Calculations with PET-OMat-S+D3(BJ) in UPET were used to find the thickness of a film with (0001) faces giving Al2O3 (R-3c) a mean nearest-neighbour distance of 1.799 Å, within 0.002 Å. Runs were possible only at the following settings: 6.5, 8.7, 10.9 and 13 Å.

The first run, at 13 Å, gave 1.819 Å. With the first run already at the end of the available settings and its result too high, only one side was left to search. The run at 10.9 Å followed and gave 1.811 Å. The direction was right but the step too short. The next run, at 6.5 Å, gave 1.785 Å. The target lay between the results at 6.5 Å and 10.9 Å, so the next run was made at 8.7 Å, between the two. It gave 1.799 Å. This was within the tolerance, and the search ended after four runs.